At which biaxial strain in the (111) plane does the volume per atom of PbF2 (fluorite) reach 17.462 Å³, within 0.040 Å³? I answer this with PET-OMAD-S calculations in UPET. Keep in mind that the calculations cover just -3, -1.5, 0, +1.5 and +3 %. Values in between were not computed.

The first calculation is at 0 %. It gives 17.105 Å³. The current result is too low. I use the fact that stretching a crystal usually gives it more volume to choose the side, and run +3 %. The result is 17.541 Å³. 0 % and +3 % enclose the target, so +1.5 % comes next. It gives 17.317 Å³. No setting reaches the target within the tolerance. The neighbouring settings +1.5 % and +3 % give results on either side of 17.462 Å³, but neither is close enough. The closest is +3 %, with 17.541 Å³. A straight line between the two results reaches 17.462 Å³ at about +2.5 %.